Exercise: which of 8 crystals that contain lead has an elastic constant C11 of 112.0 GPa, within 2.0 GPa? The elastic constant C11 is calculated with PET-OMAD-S in UPET, one candidate at a time. Start from mean nearest-neighbour distance, known for each candidate from earlier calculations.

```
candidate      structure  mean nearest-neighbour distance (Å)
PbBi              P4/mmm                               3.4890
GePb4C3            P-4m2                               2.3552
Ge2PbC             P-6m2                               2.1735
SnPb3Te3Se        P4/mmm                               3.1041
PbClF             P4/nmm                               2.7036
SiPb9                R3m                               2.8974
SiGe2Pb            P-4m2                               2.5084
YAuPb       half-Heusler                               2.9175
```

Earlier results for crystals that contain lead show mean nearest-neighbour distance and elastic constant C11 mostly moving in opposite directions: a larger mean nearest-neighbour distance, a lower elastic constant C11. The next candidate is chosen accordingly. We start with SiGe2Pb: 90.3 GPa. To bring the value up, we choose a smaller mean nearest-neighbour distance. Ge2PbC has 2.1735 Å and gives 124.2 GPa. A straight line through the last two results puts the target at a mean nearest-neighbour distance of about 2.2940 Å. Of the crystals left, GePb4C3 comes nearest (2.3552 Å), and it gives 111.7 GPa. Its value matches 112.0 GPa within the tolerance, so this is the crystal looked for.